## Finding the pressure at which ZnSiBiP (R3m) reaches a chosen lattice parameter a

The aim here is to find the pressure at which the lattice parameter a of ZnSiBiP (R3m) reaches 4.0474 Å, within 0.0030 Å. This is done with calculations using PBE in VASP. Only a fixed set of settings is available for the runs, namely 0, 0.5, 1, 1.5 and 2 GPa.

Starting at 0 GPa, the calculated value is 4.0623 Å.
At this stage the value is too high. Since pressure usually shortens the lattice parameters, the search moved to 0.5 GPa, and the calculation there gave 4.0463 Å.
This is within the tolerance of the target, so the search ends here.
If the runs are interpolated, the setting for exactly 4.0474 Å comes out as about 0.466 GPa.